This section determines the pressure at which Al (fcc) attains a volume per atom of 14.70 Å³, within 0.07 Å³, using LDA calculations carried out in Quantum ESPRESSO 7.5. Calculations are available at 0, 3, 6 and 9 GPa and at no other settings.

The first run, at 0 GPa, gives 15.79 Å³. With the current result too high, the next step follows from the fact that pressure lowers the volume per atom. That step is 6 GPa, and its value is 14.85 Å³. That step was in the right direction, though too short. Going on to 9 GPa gives 14.48 Å³. No available setting meets the target of 14.70 Å³ within the tolerance. It lies between the results for 6 GPa and 9 GPa, which are neighbours, and the nearer one is 6 GPa, giving 14.85 Å³. Joining the two results by a straight line gives about 7.2 GPa.

All runs described above are collected in the following table, in the order in which they were carried out.

| pressure (GPa) | volume per atom (Å³) |
|---|---|
| 0 | 15.79 |
| 6 | 14.85 |
| 9 | 14.48 |